Finding the share of As replaced by Sb that gives Al4GaAs3P2 (Imm2) a target lattice parameter a

The target is a lattice parameter a of 3.99 Å for Al4GaAs3P2 (Imm2), within 0.01 Å. We calculate with r2SCAN in VASP 6.6.1 to locate the share of As replaced by Sb that gives it. Runs are available at 0, 16.7, 66.7, 83.3 and 100 % and at no other setting.

We start at 83.3 % and obtain 4.12 Å.

The value lies above the target. With only one run, the direction is unclear, so a second run at 100 % follows and gives 4.16 Å.

The last two runs define a straight line that hits the target at about 29 %. We calculate at the nearest available setting, 16.7 %, which gives 3.99 Å.

This is within the tolerance, so the search ends.